At which biaxial strain in the (0001) plane does the mean nearest-neighbour distance of GaInN2 (R-3m) reach 2.1656 Å, to within 0.0020 Å? Calculations with PBEsol in Quantum ESPRESSO answer this. The available settings are -3, -2, -1 and 0 %, and no others.

Starting at 0 %, the value comes out at 2.1894 Å. So far the result is too high. It is known that stretching a crystal usually moves its atoms apart. The search therefore moves to -2 %, which gives 2.1652 Å. The result is within the tolerance. The search is complete after two runs. Between the runs, an interpolation puts exactly 2.1656 Å at about -1.97 %.